At what strain along [0001] under uniaxial stress does the density of TaS2 (R3m) reach 6.970 g/cm³, to within 0.009 g/cm³? We answer this with calculations using rVV10 in the unnamed plane-wave code. We are restricted to the settings -3, -2, -1 and 0 %, since runs are possible at these and at no others.

A first calculation at 0 % yields 6.782 g/cm³. It is known that stretching a crystal usually lowers its density. With the present result too low, that points us towards −1 %, and the calculation there gives 6.844 g/cm³. A straight line through the last two runs reaches the target at about −3.0 %. The nearest available setting is −3 %, which gives 6.971 g/cm³. We are within the tolerance, so the search is complete.